**Biaxial strain in the (10-10) plane as a route to a target density in InN (wurtzite)**

For InN (wurtzite), the aim is a density of 6.940 g/cm³, within 0.008 g/cm³, and the biaxial strain in the (10-10) plane needed for it is sought through calculations with PET-MAD-S 1.6+D3(BJ) in UPET. Runs could be performed at -2.25, -1.5, -0.75 and 0 % and at no other settings.

To begin with, a run at −1.5 % gives 7.053 g/cm³. The value so far was too high. Since stretching a crystal usually lowers its density, the next run moved to −0.75 %, which gave 6.997 g/cm³. On a straight line through the two latest results, the target falls at about +0.01 %, and the run at 0 %, the nearest available setting, gives 6.945 g/cm³. The result falls within the tolerance, which concluded the search.